The share of Ta replaced by W at which TaS2 (single layer) attains a prescribed lattice parameter a

For TaS2 (single layer), the share of Ta replaced by W is sought at which the lattice parameter a equals 3.234 Å within a tolerance of 0.008 Å. The calculations use PBE in Quantum ESPRESSO 7.5. At settings other than 0, 25, 50, 75 and 100 %, no runs could be done.

At 50 %, the first calculation yields 3.276 Å. This value is too high. Since a single run does not indicate in which direction to proceed, a second run is made at 25 %. It gives 3.307 Å. Drawing a straight line through the two most recent results gives an estimate of about 84 %. At the nearest available setting, 75 %, the value is 3.237 Å. The deviation from the target is now within the tolerance, and the search is concluded.